Among 12 crystals of space group Cm that contain oxygen, a crystal is sought whose effective electron mass equals 0.9 mₑ to within 0.1 mₑ. Candidates are calculated one after the other with mBJ in VASP. The crystal structures used here had previously been relaxed with r2SCAN. The following table lists the minimum direct gap of the candidates, taken from earlier calculations.

| candidate | minimum direct gap (eV) |
|---|---|
| Sc2HfGeO7 | 5.86 |
| MgZn7O8 | 2.87 |
| AlGa2InO6 | 4.17 |
| AlGaIn2S5O | 1.80 |
| Al3GaO6 | 5.95 |
| Mg2SiGeO6 | 5.81 |
| LuAlGa2O6 | 4.43 |
| ScAlGa2O6 | 5.15 |
| MgZn3Cd2O6 | 2.24 |
| Hf2GeSnO8 | 4.34 |
| Sc2SiGeO7 | 5.88 |
| KPH2SeO3 | 5.98 |

The choice is guided by earlier results for crystals of space group Cm that contain oxygen, in which those with a larger minimum direct gap mostly also have a larger effective electron mass. The first crystal calculated is LuAlGa2O6, with the result 0.4 mₑ. As the value falls short of the target, the next candidate is chosen with a larger minimum direct gap. This is ScAlGa2O6 (5.15 eV), which yields 0.5 mₑ. This is too low, so a crystal with a larger minimum direct gap is taken next: Mg2SiGeO6, whose minimum direct gap is 5.81 eV. It gives 0.5 mₑ. Since the value is too low, a candidate with a larger minimum direct gap follows, namely Al3GaO6 with 5.95 eV. The calculation gives 0.4 mₑ. The result for Al3GaO6 moved away from the target, contrary to the rule of thumb, so the minimum direct gap is evidently not the only factor. The search continues. With the value too low, KPH2SeO3 is chosen next for its larger minimum direct gap of 5.98 eV. Its result is 0.9 mₑ. This crystal is the one looked for, and no further candidates need to be examined.